### Finding a crystal of the required mean nearest-neighbour distance among crystals of two elements

This search goes through 9 crystals of two elements one at a time, calculating the mean nearest-neighbour distance with LDA in SIESTA, until one reaches 2.76 Å within 0.02 Å. The mean atomic mass is available for all the candidates, as follows.

```
candidate           mean atomic mass (u)
In3Sn2 (Fmmm)                        116
NiCu3 (Cu3Au type)                    62
NiGe (Pnma)                           66
Te8Se (C2)                           122
CdS (P6_3mc)                          72
GaCl3 (R-3c)                          44
SrO (P4/nmm)                          52
Co3N4 (Fd-3m)                         33
Ti5Te4 (I4/m)                         83
```

As a guide: in earlier results for crystals of two elements, a higher mean atomic mass usually came with a larger mean nearest-neighbour distance.

A first run on SrO returns a mean nearest-neighbour distance of 2.42 Å.

The value falls short, so we pick Ti5Te4, with a higher mean atomic mass of 83 u. Result: 2.76 Å.

That is the one. Two runs in all.